Ge3SnO8 (C2/m) with the share of Ge replaced by Si varied to match a required lattice parameter b

The exercise asked at which share of Ge replaced by Si the lattice parameter b of Ge3SnO8 (C2/m) reached 5.854 Å, within 0.020 Å. Calculations with PBE in VASP were used to answer it. Only 0, 33.3, 66.7 and 100 % were open to calculation, so the answer had to be chosen from among these values.

A first run was made at 100 %. It gave 5.712 Å. With the first run at the end of the available range and its result too low, every remaining candidate lay on one side. We took 66.7 % next and obtained 5.812 Å.

Moving the right way but not far enough, we took a further step to 33.3 %. It gave 5.902 Å. The runs for 33.3 % and 66.7 %, neighbours among the available settings, lay on either side of 5.854 Å. Both were outside the tolerance, so no setting was found. The nearer result was 5.812 Å for 66.7 %. Along a straight line between the two results, the target would have been reached at about 51 %.